Sought: a crystal among 12 crystals that contain tellurium whose volume per atom is 33.471 Å³, within 0.800 Å³. The volume per atom is obtained with r2SCAN in the unnamed plane-wave code, for one candidate at a time.

The following table gives the known mean atomic mass of each candidate.

| candidate | structure | mean atomic mass (u) |
|---|---|---|
| Mg2TeSe | P4/mmm | 63.80 |
| KTe2Se6 | R-3m | 85.35 |
| Zr6NiTe2 | P-62m | 95.69 |
| ZnCdTeSe | Pmm2 | 96.09 |
| AlGa2Cd3Bi3Te3 | Cc | 126.12 |
| Cd2Hg2TeS3 | P3m1 | 106.22 |
| CuPb2TeO6 | I4/m | 70.15 |
| AlAgTe2 | P3m1 | 97.51 |
| Sr2NiTeO6 | Immm | 45.75 |
| PdPt3Te7Se | P1 | 138.65 |
| CoTe | NiAs type | 93.27 |
| Zn2Hg2TeSe2S | P3m1 | 106.19 |

A trend known from earlier results for crystals that contain tellurium was used: a higher mean atomic mass mostly goes with a larger volume per atom.

The first candidate is Cd2Hg2TeS3, and its volume per atom comes out as 27.992 Å³.

With the result too low, AlGa2Cd3Bi3Te3 is taken next, as its mean atomic mass of 126.12 u is higher. It gives 33.649 Å³.

The target 33.471 Å³ is thereby met, so this crystal was taken as the one looked for.